### Finding the biaxial strain in the (0001) plane that gives Zr4WC5 (R-3m) a desired mean nearest-neighbour distance

To find out which biaxial strain in the (0001) plane gives Zr4WC5 (R-3m) a mean nearest-neighbour distance of 2.278 Å, within 0.002 Å, we carry out a series of vdW-DF-C09 calculations in SIESTA 5.4.2. Calculations are available only at the following settings: -1, 0, +1 and +2 %.

At 0 %, the first run gives 2.288 Å. With the result too high, we can rely on a simple physical fact: stretching a crystal usually moves its atoms apart. The setting that this suggests next is -1 %, and it gives 2.277 Å. With that, the target is met within the tolerance, and the search ends.